For TiNiMo2Si4 (Pm), the volume per atom is to be brought to 13.678 Å³, within 0.007 Å³, by varying the strain along [100] under uniaxial stress. Calculations with PBE in VASP supply the values. No setting other than -3, -2, -1 and 0 % is available for a run.

The search begins at 0 %, which gives 13.779 Å³. The value so far is too high. Since stretching a crystal usually gives it more volume, the next setting is -2 %. It gives 13.692 Å³. The last step went the right way but not far enough. The next run, at -3 %, gives 13.658 Å³. No available setting reaches the target of 13.678 Å³ within the tolerance. It lies between the results for the neighbouring settings -3 % and -2 %. The closer of these is -2 %, which gives 13.692 Å³. By linear interpolation, the target would be reached at about -2.4 %.